To identify which of 14 tantalum vacancies reaches a defect formation energy of 2.08 eV within 0.40 eV, the defect formation energy is calculated candidate by candidate with PBE as implemented in VASP.

Values of the outward shift of the neighbours are available from earlier calculations for all candidates and are collected in the table below.

\begin{tabular}{lrrr}
\hline
candidate & crystal structure & defect & mean outward shift of neighbours (Å) \\
\hline
HfTa2C3 & P-3m1 & Ta vacancy, cell of 23 atoms & 0.06 \\
TaNbN2 & Imm2 & Ta vacancy, cell of 31 atoms & 0.12 \\
Ta6CN2 & P-31m & Ta vacancy, cell of 26 atoms & -0.01 \\
MgTaNbO6 & P4\_2nm & Ta vacancy, cell of 35 atoms & 0.26 \\
Ta5NbN6 & Cm & Ta vacancy (site 1 of 4), cell of 23 atoms & 0.07 \\
TaNbCN & R3m & Ta vacancy, cell of 27 atoms & 0.06 \\
Ta3Al5 & P4/mmm & Ta vacancy (site 1 of 3), cell of 31 atoms & -0.02 \\
TaWCN & Pmm2 & Ta vacancy, cell of 31 atoms & 0.10 \\
TiTaSi2C4 & P3m1 & Ta vacancy, cell of 31 atoms & 0.09 \\
TaNb2N3 & P-6m2 & Ta vacancy, cell of 23 atoms & 0.08 \\
TaW & Cmmm & Ta vacancy, cell of 31 atoms & -0.08 \\
HfTa4C5 & Immm & Ta vacancy (site 2 of 2), cell of 29 atoms & 0.07 \\
TaNbVN3 & P3m1 & Ta vacancy, cell of 23 atoms & 0.07 \\
LiTa2AgO6 & R3 & Ta vacancy (site 2 of 2), cell of 39 atoms & 0.16 \\
\hline
\end{tabular}

Earlier results indicate that, within tantalum vacancies, the defect formation energy mostly rises with the outward shift of the neighbours: those with a larger outward shift of the neighbours have a higher defect formation energy. The search was directed on this basis.

1. For the Ta vacancy in TaNb2N3, the first crystal calculated, the defect formation energy comes out as 3.61 eV.
2. The result lies above the target. Accordingly, the Ta vacancy in TaNbCN, whose outward shift of the neighbours of 0.06 Å is smaller, is calculated next and gives 1.89 eV.

The target of 2.08 eV is reached within the tolerance, and the search was completed after two runs with this crystal.